The biaxial strain in the (001) plane at which Fe4Co (Fmmm) reaches a target volume per atom

We sought the biaxial strain in the (001) plane at which the volume per atom of Fe4Co (Fmmm) reaches 11.748 Å³, within 0.020 Å³, using EAM calculations in LAMMPS 22 Jul 2025. Calculations are available only at -1, 0, +1 and +2 %.

At 0 %, the first calculation gave 11.593 Å³.

So far the result is too low. It is known that stretching a crystal usually gives it more volume. The search therefore moves to +1 %. There the value is 11.741 Å³.

This meets the tolerance. In total, the search required two runs.